We want to find the pressure at which PH20C20S12O4F6 (P-1) has a density of 1.92 g/cm³, give or take 0.02 g/cm³. The runs use rVV10 in Quantum ESPRESSO. The settings available for a run are 0, 1.5, 3 and 6 GPa, and nothing in between.

Our first setting is 6 GPa, which gives 2.34 g/cm³.
We know that pressure raises the density. With the current value too high, the workflow steps to 1.5 GPa and obtains 2.07 g/cm³.
A straight line through the last two runs reaches the target at about -1.0 GPa. The nearest available setting is 0 GPa, which gives 1.93 g/cm³.
Since the value is within the tolerance, the workflow stops at this point.